At which biaxial strain in the (001) plane does the effective hole mass of MgSiN2 (I-42d) reach 1.715 mₑ, within 0.010 mₑ? We answer this with LAK calculations in VASP. Only the settings -2.4, -1.2, 0 and +1.2 % are available for runs.

The search begins at +1.2 %, with a result of 1.513 mₑ. The first result, taken at an end of the range, was too low. This leaves only one direction open. Running with 0 % gives 1.563 mₑ. The direction was right, the step too short. Going further to -1.2 % gives 1.628 mₑ. Fitting a straight line to the last two results puts the target near -2.8 %. The run at -2.4 %, the nearest setting, gives 1.719 mₑ. This falls within the tolerance. The search is complete after four runs.